Here the target is a minimum direct gap of 1.01 eV, within 0.04 eV. There are 15 crystals of space group Cm to choose from. We work through them one at a time with r2SCAN+D3(BJ) in VASP.

The table below gives the known mean atomic mass of each candidate.

```json
[
  {"candidate": "ScB7N8", "mean atomic mass (u)": 14.5},
  {"candidate": "ZrHf2Se4S2", "mean atomic mass (u)": 92.0},
  {"candidate": "InB4As2N3", "mean atomic mass (u)": 35.0},
  {"candidate": "Ga6Te2Se3S", "mean atomic mass (u)": 78.5},
  {"candidate": "Sb4Te4SeS", "mean atomic mass (u)": 110.8},
  {"candidate": "Hf2TiSe3S3", "mean atomic mass (u)": 82.0},
  {"candidate": "WMoTe4", "mean atomic mass (u)": 131.7},
  {"candidate": "AlIn7Se8", "mean atomic mass (u)": 91.4},
  {"candidate": "GeSnBi4Te8", "mean atomic mass (u)": 146.3},
  {"candidate": "GaAlAs2", "mean atomic mass (u)": 61.6},
  {"candidate": "In6TeSe2S3", "mean atomic mass (u)": 89.2},
  {"candidate": "Sn4Se7S", "mean atomic mass (u)": 88.3},
  {"candidate": "Bi2Sb2Te5S", "mean atomic mass (u)": 133.2},
  {"candidate": "Ga2InTeSe2", "mean atomic mass (u)": 90.0},
  {"candidate": "As2Te2S", "mean atomic mass (u)": 87.4}
]
```

Earlier work on crystals of space group Cm helps here. In those crystals, the minimum direct gap mostly falls as the mean atomic mass rises. So we pick candidates accordingly. Start with Ga6Te2Se3S. The calculated minimum direct gap is 1.21 eV. A higher mean atomic mass should bring the value down. So we try AlIn7Se8, at 91.4 u. The result is 1.04 eV. AlIn7Se8 gives 1.04 eV, which meets the target of 1.01 eV. That took two runs.